**Setting the density of Si3Ge4Sn (Pmm2) by adjusting the biaxial strain in the (001) plane**

Using r2SCAN in VASP 6.6.1, we look for the biaxial strain in the (001) plane that brings the density of Si3Ge4Sn (Pmm2) to 4.65 g/cm³, within 0.01 g/cm³. Only the settings -4.5, -3, -1.5 and 0 % are available for runs.

At 0 %, the first value obtained is 4.47 g/cm³. The current value is too low. It is known that stretching a crystal usually lowers its density, so -1.5 % is the sensible next step. The run at -1.5 % gives 4.55 g/cm³.

A straight line through the last two runs reaches the target at about -3.4 %. The nearest available setting is -3 %, which gives 4.65 g/cm³. The result lies within the tolerance, which ends the search after three runs.